**Finding a chosen minimum direct gap among films with (001) faces that contain nitrogen**

Among 11 films with (001) faces that contain nitrogen, one is wanted with a minimum direct gap of 1.603 eV, give or take 0.060 eV. The minimum direct gap comes from PBE calculations in VASP, run for one candidate at a time.

The mean nearest-neighbour distance of each candidate comes from earlier calculations and is collected in the following table.

| candidate | crystal structure | film | mean nearest-neighbour distance (Å) |
|---|---|---|---|
| Ta3N5(001) | Cmcm | 10.3 Å | 1.960 |
| YScAlN3(001) | – | 13 Å, Y at the surface | 2.105 |
| Nb3N5(001) | Cmcm | 5.2 Å | 1.935 |
| Sc2AlN3(001) | C2/m | 5.9 Å | 1.966 |
| YSc4N5(001) | I4/m | 9.2 Å | 2.217 |
| Si2GeN4(001) | P2_1/m | 13.6 Å | 1.735 |
| GaN(001) | rock salt | 8.5 Å | 2.109 |
| TaNO(001) | P2_1/c | 10.3 Å | 1.977 |
| LuN(001) | rock salt | 9.5 Å | 2.292 |
| ScAlGaN3(001) | – | 13 Å, Ga at the surface | 2.027 |
| ScN(001) | rock salt | 6.8 Å | 2.204 |

Among films with (001) faces that contain nitrogen, a larger mean nearest-neighbour distance has mostly gone with a smaller minimum direct gap in earlier results. That is a useful guide for picking the next candidate.

1. Starting with LuN(001), the calculation gives 0.310 eV.
2. That is below the target. Next comes ScAlGaN3(001), with a smaller mean nearest-neighbour distance of 2.027 Å, and it gives 0.408 eV.
3. That is too low, so the next candidate has a smaller mean nearest-neighbour distance: Si2GeN4(001), with 1.735 Å. It gives 1.581 eV.

So this is the crystal in question, and the search stops after three runs.